For Sc2InN3 (P4/mmm), find the share of Sc replaced by Y that gives a volume per atom of 11.78 Å³, to within 0.06 Å³. You compute each setting with PBEsol in the unnamed plane-wave code. You can run the calculation only at 0, 12.5, 62.5, 87.5 and 100 %.

The search begins at 62.5 %, which gives 13.03 Å³. That is too high, and one run does not show which way to go, so the second run uses 87.5 %. It gives 13.56 Å³.

A straight line through the last two runs reaches the target at about 4 %. The nearest available setting is 0 %, which gives 11.65 Å³. The target lies between the results at 0 % and 62.5 %, so the next run uses 12.5 %, between the two. It gives 11.93 Å³. The target of 11.78 Å³ lies between the results for 0 % and 12.5 %, which are neighbours among the available settings. Neither result falls within the tolerance, so the search ends without a match. The closest is 0 % with 11.65 Å³, and linear interpolation puts the target at about 6 %.